Goal: a minimum direct gap of 2.358 eV for K2HgO2 (I4/mmm), within 0.008 eV, by varying the biaxial strain in the (110) plane. All runs use PBEsol in Quantum ESPRESSO. Each run must use one of the following settings: -3, -2, -1 and 0 %.

At 0 %, the first calculation gives 2.332 eV.
The value from the first run, made at an end of the range, is too low. The settings left all lie on one side. The next run uses −1 % and yields 2.374 eV.
No setting meets the tolerance. −1 % and 0 % are neighbours whose results bracket 2.358 eV, and the closer of the two is −1 % at 2.374 eV. Linear interpolation places the target near −0.6 %.